This search looked for the strain along [001] under uniaxial stress that brought the mean nearest-neighbour distance of Ta3NbO10 (Pmm2) to 1.9290 Å, with a tolerance of 0.0004 Å, using r2SCAN in VASP. Only the settings 0, +1.5, +3 and +4.5 % were available for the runs.

At 0 %, the first run gave 1.9298 Å. A value that was too high came from the first run, which had used the setting at the end of the range. The search therefore continued with +3 % on the only side left, and this run gave 1.9256 Å. Because the target lay between the results for 0 % and +3 %, the search continued at +1.5 %. This gave 1.9289 Å. The tolerance was met at this point, and the search ended. By interpolation, 1.9290 Å exactly would lie at about +1.33 %.